Locating the biaxial strain in the (100) plane at which TiNbSi4 (F222) attains a given density

The aim was to find the biaxial strain in the (100) plane for which TiNbSi4 (F222) has a density of 4.847 g/cm³, to a tolerance of 0.006 g/cm³. Calculations were carried out with PBEsol in VASP. Runs are available at 0, +0.5, +1 and +1.5 % and at no other settings.

The first run was performed at 0 % and gave 4.972 g/cm³.

The current result was too high, and given that stretching a crystal usually lowers its density, the appropriate next setting was +0.5 %. This run returned 4.932 g/cm³.

A linear estimate based on the last two runs places the target near +1.56 %. We therefore calculated at +1.5 %, the closest available setting, and obtained 4.851 g/cm³.

The result is within the tolerance, and no further runs were needed. In total the search took three runs.

The table below lists all runs described above in the order in which they were carried out.

| strain (%) | density (g/cm³) |
|---|---|
| 0 | 4.972 |
| 0.5 | 4.932 |
| 1.5 | 4.851 |